The question here is which pressure gives Mg2Si (antifluorite) a minimum direct gap of 2.808 eV, within 0.002 eV. I calculated it with HSE06@PBE in GPAW. I used structures that had already been relaxed with r2SCAN. I have 0, 1.5, 3 and 4.5 GPa to choose from when setting up runs, and nothing in between.

Starting at 0 GPa, I get 2.563 eV. The next run uses 3 GPa and gives 2.801 eV. I chose it because the first run, made at the extreme setting, gave a result that was too low, so only settings on one side were left. I kept going the same way, to 4.5 GPa, and got 2.807 eV. That is close enough to 2.808 eV, so I ended the search here.